**Finding a crystal with a wanted minimum direct gap among crystals that contain zinc**

Here we look for a crystal with a minimum direct gap of 0.5 eV, within 0.1 eV, among 13 crystals that contain zinc. One candidate at a time is calculated with LDA+U using Quantum ESPRESSO 7.5. For the geometry, the structures were taken as relaxed earlier with PBEsol. The mean atomic mass of each candidate is already known, as listed in the table below.

| candidate | structure | mean atomic mass (u) |
|---|---|---|
| MgZnO2 | Fmm2 | 30.4 |
| ScZnInO4 | R3m | 41.3 |
| MgZnO2 | P3m1 | 30.4 |
| ScZnAlO4 | R3m | 28.8 |
| Zn2AlPN4 | I-4 | 30.6 |
| ZnCr2O4 | I4_1/amd | 33.3 |
| MgZnO2 | R-3m | 30.4 |
| ZnF2 | rutile | 34.5 |
| Zn2InPN4 | I-4 | 41.6 |
| ScZn2PN4 | I-4 | 32.8 |
| Zn4CdSe3S2 | I-4m2 | 67.5 |
| ZnCdSe2 | P6_3mc | 83.9 |
| Zn2GaPN4 | I-4 | 35.9 |

Since earlier results for crystals that contain zinc show that a higher mean atomic mass mostly comes with a smaller minimum direct gap, the mean atomic mass gives us a hint about where to look. First on the list is ScZnInO4, which gives a minimum direct gap of 2.0 eV. The value lies above the target. A crystal with a higher mean atomic mass is therefore next: Zn4CdSe3S2, whose mean atomic mass is 67.5 u. It gives 1.1 eV. Because the result is too high, we choose ZnCdSe2, whose mean atomic mass of 83.9 u is higher. Its result is 0.5 eV. This is the crystal we were looking for, so the search is finished.